At which biaxial strain in the (100) plane does the density of RbFeTe2 (C2/c) come to 4.591 g/cm³, within 0.005 g/cm³? This was determined from PBE calculations in VASP. Only the settings -1.5, -0.75, 0, +0.75 and +1.5 % are accessible in the present set of runs.

We started at 0 %, which gives 4.539 g/cm³. At this stage the result was too low. It is known that stretching a crystal usually lowers its density, so -1.5 % was chosen next, giving 4.593 g/cm³. Since this result is within the tolerance, no further runs were needed. In total, the search took two runs.